ZrSe2 (P2_1/c): setting the distance to the site's neighbours by way of the share of Zr replaced by Nb

The question here is at which share of Zr replaced by Nb the distance to the site's neighbours of ZrSe2 (P2_1/c) reaches 2.6563 Å, within 0.0010 Å, and we answer it with PBEsol calculations in the unnamed plane-wave code. Keep in mind, though, that runs are possible at 0, 6.25, 12.5 and 25 % and nowhere in between.

The first run is at 12.5 %, and it comes out at 2.6601 Å. Too high, but one run alone doesn't show the direction, so we try 25 % next and get 2.6565 Å. This lands close enough to 2.6563 Å, so we are done after two runs.